Which pressure gives BaZrO3 (cubic perovskite) a volume per atom of 14.77 Å³, within 0.02 Å³? Runs with PET-OMat-S in UPET 0.3.1 settle it. The search is limited to 0, 1.5, 3 and 4.5 GPa, as runs at other settings are not possible.

First run: 3 GPa, result 14.90 Å³. The current value is too high. It is known that pressure lowers the volume per atom. This points to 4.5 GPa, and the run there gives 14.76 Å³. Close enough to the target. Search finished after two runs.